### Finding the strain along [11-20] under uniaxial stress that gives Ru (hcp) a chosen density

The aim here is to find the strain along [11-20] under uniaxial stress at which the density of Ru (hcp) reaches 12.580 g/cm³, to within 0.010 g/cm³. This was done with calculations using OFR2 in VASP 6.6.1. In practice, runs were possible at the following settings and no others: -1.5, -0.75, 0, +0.75 and +1.5 %.

Starting at 0 % gives a value of 12.533 g/cm³. It is known that stretching a crystal usually lowers its density. As the result up to this point was too low, this pointed towards -0.75 %, which gave 12.583 g/cm³. This is close enough to 12.580 g/cm³ to meet the tolerance, and so the search ended. Interpolation between the runs places exactly 12.580 g/cm³ at about -0.705 %.